Using PBE0@PBE in GPAW, I looked for the biaxial strain in the (001) plane that brings the minimum direct gap of MgZn2CdTe4 (Cm) to 2.409 eV, to within 0.009 eV. The structures used here come from an earlier relaxation with PBE, not with the method used for these values. Keep in mind that we can run it at 0, +0.75, +1.5 and +2.25 %, and at no other setting.

The first run was at 0 %, with a result of 2.591 eV. The first run was at one end of the available settings, and its result came out too high. That leaves only the settings on one side, so the next run used +1.5 %, which gives 2.478 eV. A straight line through the last two runs reaches the target at about +2.42 %. The nearest setting available is +2.25 %, which gave 2.404 eV. That meets the target within the tolerance, so there was no need to go further. In all, the search used three runs.